The question was at which biaxial strain in the (001) plane the density of V3Co4NiSi4 (Pm) would reach 6.616 g/cm³, within 0.008 g/cm³, and we answered it with PET-OMat-S calculations in UPET 0.3.1. Only the settings -2.4, -1.6, -0.8 and 0 % are admissible for the calculations.

To begin with we ran at −0.8 %, and the result was 6.559 g/cm³. At this point the value was too low. We knew that stretching a crystal usually lowers its density, so we moved to −1.6 %, which gave 6.616 g/cm³. This was close enough to 6.616 g/cm³, so no further runs were needed.